## Finding the pressure that gives CoNiAsP (Pmm2) a desired lattice parameter a

Using UPET with PET-OMat-S, we looked for the pressure at which CoNiAsP (Pmm2) attains a lattice parameter a of 3.4411 Å, accepting results within 0.0050 Å. Runs are available at 0, 4, 8 and 16 GPa and at no other settings.

A first run at 16 GPa returns 3.3979 Å.

The value so far is too low. Since pressure usually shortens the lattice parameters, the next run moved to 8 GPa, which gave 3.4434 Å.

This meets the target of 3.4411 Å within the tolerance, which concludes the search.

For exactly 3.4411 Å, interpolating between the runs gives a setting of about 8.40 GPa.